# LiGa2AgS4 (I-42m): locating a target band gap as a function of biaxial strain in the (001) plane

The biaxial strain in the (001) plane required for the band gap of LiGa2AgS4 (I-42m) to reach 1.48 eV, within a tolerance of 0.01 eV, is located by a series of PBE runs in GPAW. The crystal structures had been relaxed beforehand with PBEsol. The search was confined to the discrete settings -1.2, 0, +1.2 and +2.4 %.

A value of 1.55 eV results from the initial calculation at 0 %.

Being too high, this value is followed by a second run at +1.2 %, which is needed to determine the direction of change and gives 1.47 eV.

The tolerance is therefore satisfied, and the search was completed after two runs.

By interpolating between the calculated points, a value of precisely 1.48 eV is expected near +1.05 %.